**Zn3Cd2TeSe4 (Imm2): biaxial strain in the (001) plane required for a given volume per atom**

This search determined the biaxial strain in the (001) plane at which the volume per atom of Zn3Cd2TeSe4 (Imm2) equalled 25.23 Å³ within 0.07 Å³, using Stillinger-Weber in LAMMPS. Only the settings -3, -1.5, 0, +1.5 and +3 % were open to calculation.

At +3 %, the starting point, the result was 26.49 Å³. The value so far was too high. Since stretching a crystal usually gives it more volume, the next run used +1.5 %, which gave 26.13 Å³. The last step had gone the right way but not far enough, so the next run was made further on, at -1.5 %. It gave 25.37 Å³. Since the previous step had not gone far enough, the next run went on to -3 %. It gave 25.00 Å³. The search ended without a matching setting. Between -3 % and -1.5 %, which were adjacent, the results bracketed 25.23 Å³ without either lying within the tolerance. The nearest value, 25.37 Å³, belonged to -1.5 %. A straight line through both results crossed 25.23 Å³ near -2.1 %.